# WMoSe2S2 (P-6m2): adjusting biaxial strain in the (0001) plane to reach a set mean nearest-neighbour distance

To find the biaxial strain in the (0001) plane at which the mean nearest-neighbour distance of WMoSe2S2 (P-6m2) comes to 2.449 Å within 0.001 Å, we ran PET-OMAD-S+D3(BJ) calculations in UPET. Only the settings -1, -0.5, 0 and +0.5 % were available for the runs.

The first run, at 0 %, gave 2.446 Å. Because stretching a crystal usually moves its atoms apart and the last result was too low, the next setting followed directly: +0.5 %. Its run gave 2.450 Å. The value was within the tolerance, so we stopped after two runs.